For SrCaZr2O6 (I-42m), the strain along [001] under uniaxial stress is sought that gives a uniaxial stress of 5.9 GPa, with a tolerance of 0.7 GPa. All runs use PBEsol in VASP. The protocol allows calculations at -2, -1, +1 and +2 % and at no intermediate or further settings.

An initial run at -1 % returns -3.5 GPa.

The current result is too low. It is known that more stretching needs more tensile stress, so the search moves to +2 %, where the value is 6.0 GPa.

That lies within the tolerance, and no further runs are needed.